Target volume per atom of ZrHfTi2Te8 (P2/m): determination of the strain along [100] under uniaxial stress

At which strain along [100] under uniaxial stress does the volume per atom of ZrHfTi2Te8 (P2/m) reach 28.49 Å³, within 0.02 Å³? Calculations with r2SCAN+D3(BJ) in VASP answer this. Runs can be performed at -2.25, -1.5, -0.75 and 0 % and at no other setting.

A first run at 0 % yields 28.73 Å³. The current value is too high. It is known that stretching a crystal usually gives it more volume, so the search moves to −0.75 % and obtains 28.61 Å³.

A straight line through the last two runs reaches the target at about −1.50 %. The nearest available setting, −1.5 %, gives 28.48 Å³. The result is within the tolerance, so the search stops here, after three runs.